Finding the biaxial strain in the (001) plane at which CoNiPd2Ge4 (Pm) reaches a target mean nearest-neighbour distance

The aim is to find the biaxial strain in the (001) plane at which CoNiPd2Ge4 (Pm) has a mean nearest-neighbour distance of 2.3898 Å, to within 0.0006 Å. The runs use PBEsol in GPAW. Keep in mind that runs are restricted to -1, 0, +1 and +2 %.

We start at 0 % and get 2.3941 Å.
The value so far is too high. Since stretching a crystal usually moves its atoms apart, the next setting to try is −1 %. It gives 2.3901 Å.
Close enough to the target of 2.3898 Å. The search ends after two runs.